**Finding the pressure at which TaVMoSi6 (P2) reaches the wanted lattice parameter b**

The task was to find, by calculation with PBE in CP2K 2026.2, the pressure at which TaVMoSi6 (P2) has a lattice parameter b of 6.4852 Å within 0.0030 Å. I should say that runs are possible at 0, 1.5, 3 and 6 GPa and at nothing in between.

Starting at 6 GPa, the result was 6.4323 Å.

The value so far is too low. Since pressure usually shortens the lattice parameters, the next setting belongs on the side that corrects this, so I tried 1.5 GPa, which gives 6.4699 Å.

Drawing a straight line through the last two results puts the target at roughly −0.3 GPa. The closest setting I could use was 0 GPa, and it gave 6.4832 Å.

This result is close enough to 6.4852 Å, so no further runs are needed. The search took three runs in total.